### Searching films with (11-20) faces for a wanted electron affinity

Goal: find a crystal among 14 films with (11-20) faces with an electron affinity of 4.238 eV ± 0.040 eV. Each candidate gets its own WC run in GPAW. The geometries used here were relaxed with PBEsol first. Here is the band gap for each candidate, taken from earlier calculations.

```
candidate         crystal structure                    film  band gap (eV)
MgZnO2(11-20)                  P3m1                   9.8 Å            2.1
SiC2(11-20)                   P-3m1                   4.4 Å            0.2
Cd2AsCl(11-20)                 P3m1                   8.9 Å            0.7
MgCdSeS(11-20)                 P3m1                  16.7 Å            2.0
In3SbPN(11-20)                 P3m1                   4.0 Å            1.5
Pb2SeS(11-20)                  R-3m                   8.5 Å            1.1
MgCdSe2(11-20)                  R3m                   8.5 Å            2.0
BaPbH6(11-20)                  R-3m                   7.2 Å            0.5
Hg2SeS(11-20)                  P3m1                   8.5 Å            0.9
SnPbTe2(11-20)                 R-3m                   4.5 Å            0.9
Ga4SbAsN2(11-20)                  –  7 Å, Sb at the surface            0.6
AlP(11-20)                 wurtzite                   7.7 Å            1.8
Ga4AsPN2(11-20)                   –   7 Å, P at the surface            0.7
Li3AgPCl(11-20)                 R3m                  14.2 Å            1.5
```

For films with (11-20) faces, previous results show the electron affinity is mostly smaller where the band gap is larger. We use this to pick the next candidate. The first run is for SiC2(11-20): 4.452 eV. Too high. Going to a larger band gap, I picked BaPbH6(11-20) (0.5 eV), which gives 4.235 eV. This crystal fits the target of 4.238 eV. The search ends here.